Finding the share of Cu replaced by Ag at which CuRu (R-3m) reaches a target volume per atom

The aim of this search is to find the share of Cu replaced by Ag at which the volume per atom of CuRu (R-3m) reaches 14.222 Å³, within 0.100 Å³. Each setting is checked by a calculation with PBEsol in GPAW 26.7.0. Runs are possible only at the following settings: 0, 25, 50, 75 and 100 %.

Starting at 100 %, the workflow obtains 14.821 Å³. With the starting setting at the edge of what is available and its result above the target, the search can only proceed in one direction. It moves to 75 %, where the calculation returns 14.281 Å³. With this, the target of 14.222 Å³ is met within the tolerance, and no further runs are needed.